Which of 13 crystals that contain niobium reaches an effective hole mass of 2.317 mₑ, within 0.070 mₑ? We compute candidates one by one using r2SCAN in VASP 6.6.1.

Earlier calculations supply the band gap of the candidates. They appear in the following table.

| candidate | band gap (eV) |
|---|---|
| Nb2O5 (Pbam) | 3.025 |
| NbGaC2 (P6_3mc) | 0.398 |
| La3NbO7 (Cmcm) | 3.330 |
| Nb8Ag2O21 (C2/m) | 2.012 |
| NbFeP (half-Heusler) | 0.721 |
| Y2TaNbO8 (Immm) | 2.768 |
| TaNbIn2O8 (P2) | 3.900 |
| La3Y3Nb2O14 (Pm) | 3.396 |
| Nb2SnO6 (P-3m1) | 1.282 |
| YNbO4 (P2/c) | 3.862 |
| Ta3NbN4 (C2) | 0.650 |
| NbBiO4 (P-4m2) | 0.760 |
| LuScNb2O8 (P2) | 4.008 |

The choice follows a trend from earlier results: in crystals that contain niobium, the band gap and effective hole mass mostly rise together, so a larger band gap points to a larger effective hole mass.

Starting candidate YNbO4. Result: 1.777 mₑ. Below target, so a larger band gap is next: LuScNb2O8 (4.008 eV) gives 2.323 mₑ. The result meets the target of 2.317 mₑ, so this crystal is the answer.